The task is to find which of 15 crystals that contain zirconium has a shear modulus of 74.3 GPa, within 5.0 GPa. The shear modulus is calculated for one candidate at a time, with PET-OMAD-S in UPET 0.3.1. For each candidate, the mean nearest-neighbour distance is already known from previous calculations. The table collects these values.

\begin{tabular}{lrr}
\hline
candidate & structure & mean nearest-neighbour distance (Å) \\
\hline
Zr3CN2 & P-3m1 & 2.28 \\
ZrTiCN & P4/mmm & 2.21 \\
ZrTaN2 & P-6 & 2.15 \\
ScZrRu2 & P4/mmm & 2.77 \\
ZrHf2Ta3N6 & P-62m & 2.20 \\
Zr3HfSi3Ge & Pm & 2.60 \\
ZrTa2MoC2 & P3m1 & 2.17 \\
BaZrAg2Sb4 & P4mm & 2.97 \\
Zr3TaC4 & Pm-3m & 2.30 \\
ZrAl3 & Cu3Au type & 2.88 \\
ZrVWC2 & R3m & 2.13 \\
Zr2HfN3 & Immm & 2.25 \\
ZrHfTi2Si4 & Pm & 2.52 \\
Zr2TiC3 & I4/mmm & 2.21 \\
ZrTiPd2Si4 & Pm & 2.45 \\
\hline
\end{tabular}

For crystals that contain zirconium, earlier results link mean nearest-neighbour distance and shear modulus. A higher value of one mostly comes with a lower value of the other. The choice of candidates follows this. Candidate 1 is Zr3CN2, with a shear modulus of 144.4 GPa. The result is too high. So the search turns to a larger mean nearest-neighbour distance. The choice is ScZrRu2, at 2.77 Å. Its result is 71.3 GPa. The tolerance is met. The search ends after two runs.